At which biaxial strain in the (0001) plane does the minimum direct gap of ZrSnSe3S (P3m1) come to 0.95 eV, within 0.01 eV? We determine this with PBE+D3(BJ) in VASP 6.6.1. Calculations are possible at -1, 0, +1 and +2 % and at no intermediate or further settings.

We start at 0 % and obtain 0.88 eV. The value is too low. With only one run we cannot tell the direction, so we try +1 % as well and obtain 0.95 eV. The result meets the target within the tolerance, and the search stops after two runs.